**Selection of a crystal with a required ionisation energy from films that contain oxygen**

Which of 9 films that contain oxygen has an ionisation energy of 7.963 eV, to within 0.100 eV? Candidates are calculated one after another with PBE+D3 in Quantum ESPRESSO. The structural parameters on which these values rest were obtained in an earlier relaxation with PBE. For each candidate, the band gap is available from earlier work and appears in the table below.

| candidate | crystal structure | film | band gap (eV) |
|---|---|---|---|
| Lu2O3(0001) | P-3m1 | 17.3 Å | 4.0 |
| GeO2(001) | P4_2/mnm | 5.8 Å | 2.3 |
| SiO2(0001) | P3_221 | 7.4 Å | 3.5 |
| ZnO(10-10) | wurtzite | 8.5 Å | 1.1 |
| MgZn2O3(010) | Imm2 | 19.6 Å | 1.5 |
| MgZnO2(10-10) | R-3m | 5.3 Å | 1.1 |
| SiGeO4(010) | Cmmm | 6.2 Å | 2.3 |
| Cd2As2O7(110) | C2/m | 16.7 Å | 1.8 |
| NaBiO2(001) | C2/c | 9.6 Å | 1.9 |

Previous results for films that contain oxygen suggest that the ionisation energy is mostly higher when the band gap is larger, and the candidates are chosen accordingly. MgZnO2(10-10) is taken as the starting candidate, and its ionisation energy is found to be 4.856 eV. Too low. The search turns to SiO2(0001), whose band gap of 3.5 eV is larger, and finds 8.442 eV. Too high, so GeO2(001) is tried next, with a smaller band gap of 2.3 eV. Its result is 8.061 eV. This lies within the tolerance around the target of 7.963 eV, so this crystal is the one sought. The search required three runs.